This report tracks a search for the biaxial strain in the (10-10) plane that brings the maximum zone-centre phonon frequency without LO shift of Ge (P6_3/mmc) to 269.12 cm⁻¹ within 1.00 cm⁻¹, using PBEsol in the unnamed code. At present, runs can be done only at 0, +1.2, +2.4 and +3.6 %.

At 0 %, the first run gives 289.74 cm⁻¹. Result of the first run: too high, at the end of the range of settings. The search therefore continues on the one remaining side, with +1.2 %, which gives 282.83 cm⁻¹. By a straight line through the last two points, the target lies near +3.6 %. At +3.6 %, the closest available, the result is 269.15 cm⁻¹. This is close enough to the target, and the search ends after three runs.